The aim of this search is to find the thickness of a film with (11-20) faces at which the mean nearest-neighbour distance of HfTiN2 (P-6m2) reaches 2.08 Å, within 0.01 Å. The question is answered with MACE-MPA-0 calculations in MACE 0.3.16. For this question, the available settings are 4.5, 6.1, 7.6 and 9.1 Å. Runs at any setting in between cannot be made.

Starting at 4.5 Å, the calculation returns 2.02 Å. With the first run at an extreme setting and its value too low, all remaining choices lay on one side. Of these, 7.6 Å was taken next. Its result was 2.08 Å. The value now agrees with the target of 2.08 Å within the tolerance, and the search is complete after two runs.